Among 12 crystals of space group P4/mmm, the task is to identify a crystal whose transverse speed of sound equals 2.6 km/s within 0.1 km/s. Each candidate in turn is calculated with MACE-MPA-0 in MACE. The volume per atom of each candidate, known from earlier calculations, is listed in the table below.

| candidate | volume per atom (Å³) |
|---|---|
| Al3Cu | 15.1 |
| CaHfAl2O6 | 10.0 |
| CoWSi2Ge2 | 13.6 |
| Sr2InPO6 | 12.6 |
| NbVMo2 | 15.8 |
| LaSn2Pb | 28.7 |
| Ba2TiTaO6 | 13.8 |
| Mn6ZnHgCN | 12.1 |
| RbHf2InO6 | 15.4 |
| La3Al2CoO9 | 11.3 |
| K2TaVO6 | 12.4 |
| GeSnPb2Se4 | 27.9 |

For crystals of space group P4/mmm, it is known from earlier results that the volume per atom and the transverse speed of sound mostly move in opposite directions: those with a larger volume per atom tend to have a lower transverse speed of sound. This served as a guide in choosing. The search begins with K2TaVO6, for which the calculation gives 4.6 km/s. As this is above the target, the next candidate is GeSnPb2Se4, whose volume per atom of 27.9 Å³ is larger. Its calculation yields 1.8 km/s. With the result too low, NbVMo2 is chosen next for its smaller volume per atom of 15.8 Å³. It gives 2.7 km/s. The result agrees with the target of 2.6 km/s within the tolerance, and the search among the crystals ends here.